Screening crystals of space group Cm that contain phosphorus by minimum direct gap

There are 11 crystals of space group Cm that contain phosphorus to choose from. We want one whose minimum direct gap is 1.758 eV, to within 0.090 eV. The minimum direct gap is calculated for each candidate in turn, with GPAW 26.7.0 at the LDA level. We did not relax the structures again here. They had already been relaxed with PBEsol. For all candidates, the mean atomic mass is known in advance:

| candidate | mean atomic mass (u) |
|---|---|
| Al3GaP4 | 34 |
| KPTeH2O3 | 31 |
| Ga3AsP2 | 58 |
| Al3Ga4P3N4 | 36 |
| Ga5Sb2AsP2 | 73 |
| B3SbAsP | 43 |
| Ga5InAs3P3 | 65 |
| CsPTeH2O3 | 43 |
| Al3In3As5P | 69 |
| Ga4SbP3 | 62 |
| Al3SbAsP | 51 |

Earlier results for crystals of space group Cm that contain phosphorus show a trend. Those with a higher mean atomic mass mostly have a smaller minimum direct gap. We use this to guide the choice.

First up is Ga4SbP3, with a minimum direct gap of 0.235 eV. Below target. The next choice is Al3Ga4P3N4, with a lower mean atomic mass of 36 u. Its result is 0.315 eV. Too low. We move to a lower mean atomic mass and try KPTeH2O3 (31 u). The result is 2.893 eV. A straight line through the last two results puts the target at a mean atomic mass of about 33 u. Of the remaining candidates, Al3GaP4 comes nearest (34 u). It gives 1.778 eV. The result is close enough to the target. So this crystal is the one we wanted.